Calculations with PBEsol in the unnamed plane-wave code are used to find the strain along [001] under uniaxial stress at which the density of Rh (fcc) equals 12.784 g/cm³ to within 0.007 g/cm³. Only the settings -3, -2, -1 and 0 % were available for the runs.

With -2 % as the first setting, the result is 12.744 g/cm³.

It is known that stretching a crystal usually lowers its density. With the present value too low, the next run therefore uses -3 %, which yields 12.786 g/cm³.

Here the tolerance is met, and the search stops after two runs in total.